The target is a maximum gap near the Fermi level of 1.5 eV, with a tolerance of 0.1 eV, among 12 platinum-doped crystals that contain oxygen. Each candidate is calculated in turn with PBEsol in the unnamed code. Earlier calculations give the distance to the site's neighbours for every candidate, as listed here.

```
candidate  crystal structure                      defect  mean distance to neighbours (Å)
SrTiO3                I4/mcm  Pt-doped, cell of 40 atoms                           1.9828
SiO2                P4_12_12  Pt-doped, cell of 24 atoms                           1.9034
ZrO2                P4_2/nmc  Pt-doped, cell of 48 atoms                           2.0053
Cu2O                   Pn-3m  Pt-doped, cell of 24 atoms                           2.0138
ZnO                 wurtzite  Pt-doped, cell of 36 atoms                           2.1553
GeO2                P4_2/mnm  Pt-doped, cell of 24 atoms                           1.9750
InGaZnO4                 R3m  Pt-doped, cell of 28 atoms                           2.0349
BaNiO3                P6_3mc  Pt-doped, cell of 30 atoms                           2.0106
BiFeO3                   R3c  Pt-doped, cell of 40 atoms                           2.0380
BaNiO2                  Cmcm  Pt-doped, cell of 32 atoms                           2.0310
PbTiO3                  P4mm  Pt-doped, cell of 30 atoms                           1.9858
LiNbO3                   R3c  Pt-doped, cell of 70 atoms                           2.3031
```

Within platinum-doped crystals that contain oxygen, earlier results point to a smaller maximum gap near the Fermi level for those with a larger distance to the site's neighbours, in most cases. This serves as a guide in the search. Starting with Pt-doped Cu2O, the calculation gives 0.3 eV. Since the value is below the target, a candidate with a smaller distance to the site's neighbours is chosen: Pt-doped GeO2, at 1.9750 Å. Its result is 1.2 eV. With the result too low, Pt-doped SiO2 follows, having a smaller distance to the site's neighbours of 1.9034 Å. It gives 2.9 eV. No crystal was found. The search rule, together with the values computed so far, places the wanted distance to the site's neighbours between 1.9034 Å and 1.9750 Å. None of the candidates not yet computed lies in this window. For reference, the nearest result was that of Pt-doped GeO2: 1.2 eV.